**Selecting from films that contain palladium by density of states near the Fermi level**

The task is to find, among 12 films that contain palladium, one whose density of states near the Fermi level equals 1.055 states/eV per atom within 0.040 states/eV per atom. Calculations with PBEsol in the unnamed plane-wave code are done one candidate at a time. The table below gives the mean nearest-neighbour distance of each candidate, taken from earlier calculations.

```
candidate	crystal structure	film	mean nearest-neighbour distance (Å)
Pd2Si(10-10)	P-62m	22.4 Å	2.4332
Pd3P(010)	Pnma	3.7 Å	2.2866
InCo3Ni3Pd2(11-20)	–	8 Å, In at the surface	2.4004
NiPdSi(010)	Amm2	16.9 Å	2.3256
PdSe2(100)	Pa-3	15.8 Å	2.4649
Ti2Pd(101)	I4/mmm	8.8 Å	2.6474
PdRu3(111)	Cu3Au type	8.7 Å	2.5875
ZnPdRuPb(110)	P4mm	11.4 Å	2.6400
Ta5V3Pd(100)	–	10 Å, V at the surface	2.7010
Hf10Hg2Pd3(100)	–	8 Å, Hg at the surface	2.8408
Li2Ag4Pd21(10-11)	–	11 Å, Li at the surface	2.6777
MnCoNiPd(110)	Pmm2	8.5 Å	2.4396
```

Among films that contain palladium, a larger mean nearest-neighbour distance mostly goes with a higher density of states near the Fermi level. We use this to guide the search. First, NiPdSi(010) is calculated. Its density of states near the Fermi level is 0.315 states/eV per atom. Too low. We move to a larger mean nearest-neighbour distance and select ZnPdRuPb(110), with 2.6400 Å. There the value is 0.603 states/eV per atom. This is too low. The next candidate should have a larger mean nearest-neighbour distance. We take Hf10Hg2Pd3(100), with a mean nearest-neighbour distance of 2.8408 Å. It gives 1.044 states/eV per atom. The search is complete after three runs. This is the crystal sought.